This section searches for the biaxial strain in the (010) plane that brings the strain normal to the plane of Mo2TeSe3 (Imm2) to −0.711 %, within 0.100 %. All runs use r2SCAN+D3(BJ) in VASP. For this question, the available settings are -3, -1.5, +1.5 and +3 %, and we cannot compute any values in between.

We start at +3 % and obtain −1.363 %. The current value is too low, and a crystal that is stretched in a plane usually gets thinner across it. The next setting is therefore −1.5 %. It returns 0.773 %. The last two runs suggest, by a straight line, that the target lies at about +1.6 %. We therefore run at +1.5 %, the closest available choice, and get −0.678 %. This meets the target of −0.711 % within the tolerance, and the search finishes after three runs.